We look for the pressure that brings the lattice parameter c of Sr2Ti3PbO9 (P4/mmm) to 11.74 Å, allowing a tolerance of 0.02 Å. The calculations use PBE in VASP. Since calculations could be done at 0, 4, 8 and 16 GPa only, the question must be answered among these values.

Starting at 0 GPa, we find 11.86 Å. At present the result is too high. We know that pressure usually shortens the lattice parameters, and this points towards 4 GPa. That setting gives 11.77 Å. The last step went the right way but not far enough, so we move on to 8 GPa. It gives 11.69 Å. So the search ends without a match. Between 4 GPa and 8 GPa the result passes through 11.74 Å, but neither setting lands within the tolerance. The nearer is 4 GPa (11.77 Å). Interpolating linearly, the target would be met at about 5.5 GPa.